Which of the crystals of space group Cc had the wanted band gap

Which of 13 crystals of space group Cc had a band gap of 3.8 eV, within 0.1 eV? The band gap was calculated for one candidate at a time with r2SCAN in VASP 6.6.1.

The table below shows the mean nearest-neighbour distance for every candidate, taken from earlier calculations.

```
candidate	mean nearest-neighbour distance (Å)
SiGeSnSe6	2.345
AlCuSeS	2.305
AgHgSbS3	2.441
SiGeSnO6	1.717
Ga2Te3	2.606
Ga3AsP2	2.372
YMg2NbO6	1.961
AlAuSeS	2.323
BaPCl	2.563
InP3O9	1.555
SiGeSnTe6	2.622
TiSiO4	1.649
SiGeSnS6	2.195
```

For crystals of space group Cc, earlier results suggested that a larger mean nearest-neighbour distance usually meant a smaller band gap, so the search followed that lead.

The first candidate was InP3O9, with a band gap of 5.5 eV.

With the result too high, the next pick was YMg2NbO6, whose mean nearest-neighbour distance was larger at 1.961 Å. It gave 3.9 eV.

That was close enough to 3.8 eV, so this crystal was the one the search had been looking for. It took two runs.